Selection of a crystal with a target band gap from crystals that contain zirconium

Calculations with LDA in VASP were performed for one candidate at a time, in order to identify among 10 crystals that contain zirconium one whose band gap is 4.17 eV, within 0.10 eV. The geometries were taken from an earlier relaxation with PBE. Each candidate's mean atomic mass, known beforehand, is shown below.

| candidate | structure | mean atomic mass (u) |
|---|---|---|
| Zr2SiC | Pmm2 | 55.6 |
| ZrSO | P4/nmm | 46.4 |
| ZrHfTi2O8 | P2 | 41.1 |
| ZrHfSi2O8 | C222 | 37.8 |
| ZrMn4Al8 | I4/mmm | 40.5 |
| ZrTa2C3 | Immm | 81.5 |
| ZrTaAl4 | Imma | 63.4 |
| CaZrIr6Si4 | P6/mmm | 116.4 |
| Ba2SrCaZr4O12 | I4/mmm | 48.0 |
| ZrSiO4 | I4_1/a | 30.6 |

Among crystals that contain zirconium, a higher mean atomic mass has been found in earlier results to go mostly with a smaller band gap, and the choice of candidates was guided accordingly. The calculation for ZrHfTi2O8, taken first, gave 2.67 eV. This result is too low, so a candidate with a lower mean atomic mass was taken next: ZrSiO4, with a mean atomic mass of 30.6 u. It gave 4.13 eV. The result matches the target of 4.17 eV, and the search among the crystals was ended.